The Young's modulus across crystals of four elements and the search for a desired value

Which of 17 crystals of four elements attains a Young's modulus of 279.2 GPa, within a tolerance of 9.0 GPa? Candidates are calculated in turn, at the MACE-MPA-0 level in MACE. For each candidate the volume per atom has been computed before, and the results are set out here.

<table>
<tr><th>candidate</th><th>volume per atom (Å³)</th></tr>
<tr><td>NaSrSn2O6 (Cmmm)</td><td>13.505</td></tr>
<tr><td>V4GaNi4Si3 (P-43m)</td><td>13.787</td></tr>
<tr><td>Cd2Sn4Se3S3 (P2/m)</td><td>25.117</td></tr>
<tr><td>Zn8SeS6O (F-43m)</td><td>19.470</td></tr>
<tr><td>K2FeCoSe4 (C2)</td><td>26.865</td></tr>
<tr><td>Y2ScAlN4 (R-3m)</td><td>12.305</td></tr>
<tr><td>Al4Sb3As3P4 (R3m)</td><td>25.881</td></tr>
<tr><td>MgZn2CdS4 (Cm)</td><td>22.373</td></tr>
<tr><td>B2AsPO8 (I-4)</td><td>11.720</td></tr>
<tr><td>Li2Fe2AsP (P4mm)</td><td>13.915</td></tr>
<tr><td>HfNbWC3 (P3m1)</td><td>11.336</td></tr>
<tr><td>ScBS2O (Cc)</td><td>15.021</td></tr>
<tr><td>KLaTa2O6 (P4/mmm)</td><td>13.286</td></tr>
<tr><td>Sr2CuTeO6 (Fm-3m)</td><td>13.010</td></tr>
<tr><td>SrZr2SnO6 (Pmm2)</td><td>15.027</td></tr>
<tr><td>CrFe2Co2Ni7 (P-4m2)</td><td>11.184</td></tr>
<tr><td>ZnSiSbP (I2_12_12_1)</td><td>23.499</td></tr>
</table>

In earlier results for crystals of four elements, the volumes per atom and Young's moduli have mostly moved in opposite directions, a larger volume per atom usually meaning a lower Young's modulus. The selection follows this pattern.

For SrZr2SnO6, the first crystal calculated, the Young's modulus is 132.6 GPa. The next candidate, CrFe2Co2Ni7, has a smaller volume per atom, namely 11.184 Å³, since the last result was too low. Its value is 275.1 GPa. This is the crystal that was sought, and the search ends after two runs.